**Crystals that contain tungsten: selection by transverse speed of sound**

This report covers a search among 11 crystals that contain tungsten for a transverse speed of sound of 2.5 km/s within 0.1 km/s. Each candidate is calculated separately with PET-OMAD-S in UPET.

The volume per atom of each candidate is known from earlier calculations and is listed below.

| candidate | structure | volume per atom (Å³) |
|---|---|---|
| W3Mo5 | C2 | 15.481 |
| WMo6 | C2/m | 15.391 |
| WMoSn2O10 | Pm | 15.860 |
| WPb2 | P6_222 | 21.734 |
| WMo3 | P4/mmm | 15.422 |
| W6Mo | C2/m | 15.657 |
| VWN2 | Pmm2 | 9.279 |
| Ti3WSi4 | Pm | 14.241 |
| TaWMoP3 | P3m1 | 14.558 |
| Li2TiWO6 | R3 | 9.947 |
| WN | NiAs type | 10.035 |

Earlier results for crystals that contain tungsten show that those with a larger volume per atom mostly have a lower transverse speed of sound. This guides the choice of candidates.

1. The search begins with WMo6, for which the result is 2.9 km/s.
2. Above target. The next candidate, WMoSn2O10, has a larger volume per atom of 15.860 Å³ and returns 1.7 km/s.
3. Too low. Moving to a smaller volume per atom, WMo3 (15.422 Å³) is calculated and yields 2.8 km/s.
4. Since the result is above target, W6Mo is chosen for its larger volume per atom of 15.657 Å³. It gives 2.5 km/s.

This is the crystal that was looked for, and the search ends.